## Screening crystals of space group I-4m2 for a target effective electron mass

We look among 12 crystals of space group I-4m2 for one with an effective electron mass of 1.551 mₑ, within 0.060 mₑ. Each candidate is calculated separately with r2SCAN in VASP. The structures used here were not relaxed with the same method: they had been relaxed with PBEsol beforehand.

The table below lists the minimum direct gap for each candidate, taken from earlier calculations.

```
candidate,minimum direct gap (eV)
ZrHfSi2S8,2.19
Si4Ge5Sn,0.42
Hf2SiSnO8,4.20
HfSi2SnO8,3.57
ZrHfSi2O8,5.73
Mg5TeS4,2.54
HfSiO4,4.57
Al2GaSb3,1.06
Zn2HgTe3,0.93
Zn2HgSe2S,0.90
ZrHfSi2Se8,1.30
Al2BP3,1.26
```

Among crystals of space group I-4m2, a larger minimum direct gap has so far mostly gone with a larger effective electron mass. This guides the choice of the next candidate. Starting with Al2BP3, we find an effective electron mass of 0.340 mₑ. As the value falls short of the target, the next candidate is chosen with a larger minimum direct gap. This is Hf2SiSnO8 (4.20 eV), which yields 0.568 mₑ. With the value too low, the next choice is ZrHfSi2O8, which has a larger minimum direct gap of 5.73 eV and gives 2.071 mₑ. A linear estimate from the last two points suggests a minimum direct gap near 5.20 eV. The closest remaining candidate is HfSiO4, at 4.57 eV, which gives 1.512 mₑ. This is the crystal that meets the target of 1.551 mₑ, so the search is complete.